Among 10 crystals that contain arsenic, we look for one whose transverse speed of sound is 3.733 km/s, allowing 0.060 km/s. Each candidate's transverse speed of sound is calculated in turn using PET-MAD-S 1.6+D3(BJ) in UPET 0.3.1. The mean atomic mass is already known for every candidate and is listed below:

| candidate | mean atomic mass (u) |
|---|---|
| TaAs (I4_1md) | 127.9 |
| LiWAsO6 (Imma) | 40.2 |
| Al5InAs2P4 (Cm) | 43.6 |
| Al5SbAs3P (Imm2) | 51.2 |
| ZnInAsSe (R3m) | 83.5 |
| Al2AsP (R3m) | 40.0 |
| AlIn4As5 (R3m) | 86.1 |
| Ga4SbAsP2 (I-4) | 67.2 |
| GaInAsN (P3m1) | 68.4 |
| Al6Sb2As3P (Pmm2) | 55.1 |

For crystals that contain arsenic, earlier results indicate that the mean atomic mass and the transverse speed of sound mostly move in opposite directions, with a higher mean atomic mass going with a lower transverse speed of sound. We let this guide the search.

We start with Ga4SbAsP2 and obtain a transverse speed of sound of 2.922 km/s. Since the result is below the target, we turn to a crystal with a lower mean atomic mass, namely Al2AsP (40.0 u). It gives 3.755 km/s. We have therefore found the crystal in question and can stop here.